## Looking through crystals of space group R3 for a wanted maximum zone-centre phonon frequency without LO shift

Which of 9 crystals of space group R3 has a maximum zone-centre phonon frequency without LO shift of 508.10 cm⁻¹, within 20.00 cm⁻¹? The maximum zone-centre phonon frequency without LO shift is calculated with LDA in the unnamed plane-wave code, one candidate at a time.

Table of bulk moduli for the candidates, taken from earlier calculations:

| candidate | bulk modulus (GPa) |
|---|---|
| Si11Sn | 89.91 |
| NaLiTaNbO6 | 123.29 |
| Si11Ge | 94.78 |
| NaTaNbCuO6 | 198.92 |
| ScAlGa2O6 | 227.96 |
| ScAlGa2S6 | 97.65 |
| YAl3O6 | 209.68 |
| KNaTaNbO6 | 139.00 |
| ScAlGa2Se6 | 78.59 |

In earlier results for crystals of space group R3, a higher maximum zone-centre phonon frequency without LO shift was mostly found together with a higher bulk modulus. This steers the choice. Run 1: NaLiTaNbO6, with a maximum zone-centre phonon frequency without LO shift of 924.07 cm⁻¹. Too high, so next a crystal with a lower bulk modulus: ScAlGa2Se6 (bulk modulus 78.59 GPa), which gives 295.14 cm⁻¹. A straight line through the last two results puts the target at a bulk modulus of about 93.73 GPa. Nearest of those left is Si11Ge, at 94.78 GPa, and it gives 504.24 cm⁻¹. This is the crystal sought (target 508.10 cm⁻¹). Search stopped after three runs.